# Searching among point defects in crystals that contain nitrogen for a crystal with a set change in volume per atom

Goal: one of 11 point defects in crystals that contain nitrogen with a change in volume per atom of 1.01 %, within 0.10 %. Candidates are calculated singly with PET-OMAD-S in UPET. Earlier calculations provide the distance to the site's neighbours for all candidates, as follows.

| candidate | crystal structure | defect | mean distance to neighbours (Å) |
|---|---|---|---|
| Al2InN3 | P3m1 | Ge-doped, cell of 36 atoms | 1.9180 |
| Hf2Ti3N5 | I4/mmm | 10% O | 2.1780 |
| Nb4Al2CN | P-3m1 | Bi-doped, cell of 32 atoms | 2.6352 |
| TiTaCN | R3m | V-doped, cell of 52 atoms | 2.1441 |
| NbMo3C2N2 | P3m1 | P-doped, cell of 32 atoms | 2.3312 |
| Hf3TiCN3 | R3m | 8.33% B | 2.2302 |
| Sc3AlIn2N6 | C2/m | 8.33% C | 2.2152 |
| HfWN | P31m | B-doped, cell of 27 atoms | 2.1947 |
| ZrHf6C4N3 | R3m | 8.33% B | 2.3195 |
| HfTi3N4 | Pmmm | 25% P | 2.3799 |
| WMoN2 | Pmm2 | Sb-doped, cell of 32 atoms | 2.3713 |

In earlier results for point defects in crystals that contain nitrogen, the change in volume per atom was mostly larger when the distance to the site's neighbours was larger. This guides the search.

My first run is for HfTi3N4 with 25% P, and the result is 15.76 %. Too high, so I move to a smaller distance to the site's neighbours and pick Ge-doped Al2InN3 (1.9180 Å). The result is 0.94 %. This crystal meets the target, and I end the search.